Finding the pressure at which InAg3 (Cu3Au type) reaches a given volume per atom

Runs with PBEsol in SIESTA 5.4.2 were made to find the pressure at which InAg3 (Cu3Au type) had a volume per atom of 17.1 Å³, within 0.1 Å³. Runs were possible only at the following settings: 0, 5, 10, 15 and 20 GPa.

At 0 GPa, the first run gave 17.9 Å³. The run left the value too high. As pressure lowers the volume per atom, the setting was moved to 10 GPa, and the result was 16.6 Å³. A straight line through the last two runs reached the target at about 6.2 GPa. The nearest setting available was 5 GPa, which gave 17.2 Å³. This value was accepted as within the tolerance, which ended the search.

All runs were recorded in the following table in the sequence in which they were made.

| pressure (GPa) | volume per atom (Å³) |
|---|---|
| 0 | 17.9 |
| 10 | 16.6 |
| 5 | 17.2 |